The target is a minimum direct gap of 2.3 eV, with a tolerance of 0.1 eV, among 12 crystals of space group P3m1. Each candidate is calculated in turn with G0W0@PBE in VASP. All structures were first relaxed with PBEsol, and these relaxed structures were used here.

For each candidate, the table gives the mean atomic mass, which is known beforehand.

```
candidate	mean atomic mass (u)
B2AsP	31.9
MgZnCdO3	41.7
GaIn2BN4	45.8
Al2AsP	40.0
MgBeHgS3	55.0
GaBPN	31.4
LaAlP2	57.0
Ag2BrCl	82.8
AlGaIn2P4	56.3
AlB5N6	13.8
CaZnO2	34.4
Zn4TeS3	60.7
```

Guided by earlier results for crystals of space group P3m1, the search assumes that a higher mean atomic mass mostly means a smaller minimum direct gap.

1. The search begins with Al2AsP, which gives 2.8 eV.
2. Since the value is above the target, a candidate with a higher mean atomic mass is chosen: GaIn2BN4, at 45.8 u. Its result is 1.0 eV.
3. A linear estimate from the last two results gives a mean atomic mass of about 41.6 u. With 41.7 u, MgZnCdO3 is the closest of the remaining crystals, and it yields 2.4 eV.

With this result, the search has found its crystal.